Which of these 14 crystals of space group Cm has a band gap of 0.95 eV, within 0.04 eV? The band gap is calculated with PBEsol+D3(BJ) in GPAW, one candidate at a time. For the structures, we relied on a prior relaxation with r2SCAN+D3(BJ). The candidates and their known values of mean atomic mass are listed below.

```
candidate     mean atomic mass (u)
Ga4Te2SeS                     80.6
Ga2In2Te2SeS                  91.9
Sn2Te3S                      108.7
BiSbSe3                      113.5
Al8Te2Se3S3                   50.3
In8Te2Se3S3                   94.2
GaB4As2N3                     30.5
Al2Ga4Se3S3                   55.5
AlB4P2N3                      17.4
Ga3InSe4                      80.0
BiSbTe2Se                    133.0
MgSn5O6                       59.5
Al3B3SbN5                     25.4
GaAuSeS                       94.4
```

For crystals of space group Cm, earlier results point to a rule: a higher mean atomic mass usually means a smaller band gap. That guides the choice of candidates.

Starting with Ga3InSe4, we get 0.63 eV. Too low. We move to a lower mean atomic mass and try Al2Ga4Se3S3 (55.5 u), which gives 1.32 eV. From the last two results, a straight line suggests a mean atomic mass of roughly 68.6 u. We try MgSn5O6 (59.5 u), the nearest remaining, and get 0.66 eV. No match this time. For the target (0.95 eV), the results and the selection rule point to a mean atomic mass somewhere between 55.5 u and 59.5 u, and none of the candidates left to try lies there. Closest so far: MgSn5O6, with 0.66 eV.